Our task is to find the pressure at which RbKCd2O3 (R-3m) has a minimum direct gap of 0.586 eV, within 0.030 eV. We shall do this by running HSE06 calculations in the unnamed code. These calculations start from crystal structures that had been relaxed with another method, namely PBE. You cannot pick any setting you like, though. A run can be carried out at 0, 1, 2 and 3 GPa only.

The first run, at 0 GPa, gives 0.820 eV.
Our first run sat at one end of the range of settings, and the value it gave was too high. The only way forward is towards the other end, so we try 1 GPa next and obtain 0.573 eV.
The result is close enough to the target value of 0.586 eV, so no further runs are needed.